## Lattice parameter c of KLiTe2 (P6_3/mmc) as a function of pressure

For KLiTe2 (P6_3/mmc), which pressure gives a lattice parameter c of 13.21 Å? Within 0.02 Å is close enough. Calculations with PBE in GPAW will tell. We can only run the calculations at 0, 0.5, 1, 1.5 and 2 GPa.

To begin, we take 0 GPa. This yields 13.46 Å. The result so far is too high. Physics gives a guide here: pressure usually shortens the lattice parameters. Following it, we choose 0.5 GPa and obtain 13.36 Å. That step went the right way but not far enough. We go further, to 1.5 GPa. This gives 13.20 Å. The result falls within the tolerance. No further runs are needed.